This entry records a search among 10 crystals that contain magnesium for one with a volume per atom of 23.67 Å³, within 0.70 Å³. Candidates are calculated one after another with PET-MAD-S 1.6, using UPET. The candidates are listed below with their mean atomic mass, which is already known.

```
candidate      structure  mean atomic mass (u)
MgPb2TeSe2         P-3m1                   121
Mg3SbH3            Pm-3m                    28
BaMg2As2           P-3m1                    67
K2Mg3Ga3             R3m                    45
Mg2GeO4            I-42d                    26
MgCdGeSnO6            R3                    42
CaMgZn2Sn2Se8         C2                    76
K2MgI4            I4/mmm                    87
BaSrMgWO6          F-43m                    53
MgSc           CsCl type                    35
```

Candidates are picked using a trend seen in earlier results for crystals that contain magnesium, where a higher mean atomic mass mostly goes with a larger volume per atom.

The first candidate is K2MgI4, with a volume per atom of 42.09 Å³. Too high, so Mg3SbH3 is chosen next for its lower mean atomic mass of 28 u. Its result is 20.64 Å³. Drawing a straight line through the two latest results gives a mean atomic mass of about 36 u. MgSc, with 35 u, is the nearest of those remaining and gives 23.35 Å³. With this result the crystal sought has been found, and the search ends.